Screening the density of states near the Fermi level of crystals that contain indium

Among 12 crystals that contain indium, we seek one whose density of states near the Fermi level is 0.273 states/eV per atom within 0.010 states/eV per atom, calculating candidates one by one with PBE in VASP 6.6.1.

The table below lists the mean nearest-neighbour distance of every candidate, taken from earlier calculations.

| candidate | mean nearest-neighbour distance (Å) |
|---|---|
| Al2In2S3O3 (R3) | 2.17 |
| GaInAsN (Pmm2) | 2.21 |
| GaIn2SbN4 (Cm) | 2.07 |
| In4P3Cl3 (Cm) | 2.50 |
| InPb (R-3m) | 3.47 |
| InAlSb2 (Pmm2) | 2.95 |
| InBP2 (R3m) | 2.17 |
| InCuTe2 (P4/mmm) | 2.94 |
| In3Au2Pd (R3m) | 2.76 |
| SrAl2In2 (Imm2) | 2.90 |
| In2NiCu2Ag (P-6m2) | 2.62 |
| TiInO3 (cubic perovskite) | 2.12 |

Earlier results show a trend among crystals that contain indium: the mean nearest-neighbour distance and the density of states near the Fermi level mostly rise together, so a larger mean nearest-neighbour distance points to a higher density of states near the Fermi level. The candidates are chosen accordingly.

First, InCuTe2 is calculated, giving a density of states near the Fermi level of 0.518 states/eV per atom.

The next candidate, GaInAsN, has a smaller mean nearest-neighbour distance of 2.21 Å, chosen because the last result was too high. Its result is 0.242 states/eV per atom.

The value is too low, which points to a larger mean nearest-neighbour distance. The next candidate, In4P3Cl3 at 2.50 Å, gives 0.152 states/eV per atom.

In4P3Cl3 does not follow the rule of thumb, since its result lies further from the target. Factors besides the mean nearest-neighbour distance play a part, and the search continues. With the result below the target, the search moves to a larger mean nearest-neighbour distance and takes SrAl2In2 (2.90 Å), which gives 0.270 states/eV per atom.

This is the crystal that matches 0.273 states/eV per atom, found after four runs.